In this example we search for a value of the pressure. At that value, the band gap of CdCN2 (R-3m) should be 2.215 eV, give or take 0.008 eV. We use PBEsol in VASP for every run. Keep in mind that only a few settings are available. They are 0, 5, 10 and 20 GPa.

First we try 0 GPa. We obtain 2.268 eV. The first run sat at one end of the range of settings, and its result came out too high. That leaves settings on one side only. The next run, at 10 GPa, gives 2.212 eV. That is what we wanted. The target of 2.215 eV is reached within the tolerance, and the search ends after two runs.